# Tuning the lattice thermal conductivity at 300 K of RuAs2 (Pnnm) by biaxial strain in the (100) plane

The lattice thermal conductivity at 300 K of RuAs2 (Pnnm) is to reach 37.70 W/(m K), within 0.30 W/(m K), by choice of the biaxial strain in the (100) plane. Runs use PBEsol in VASP 6.6.1. Calculations can be run at -2.25, -1.5, -0.75 and 0 % only.

At -1.5 % the result is 38.49 W/(m K). This is too high, and one run does not show which way to go. A second run at 0 % gives 35.60 W/(m K). A straight line through the last two runs reaches the target at about -1.09 %. The nearest available setting, -0.75 %, gives 37.20 W/(m K). Between the neighbouring settings -1.5 % and -0.75 % the result passes 37.70 W/(m K) without either coming within the tolerance. The nearest result is 37.20 W/(m K), for -0.75 %. A straight line between the two gives the target at about -1.04 %.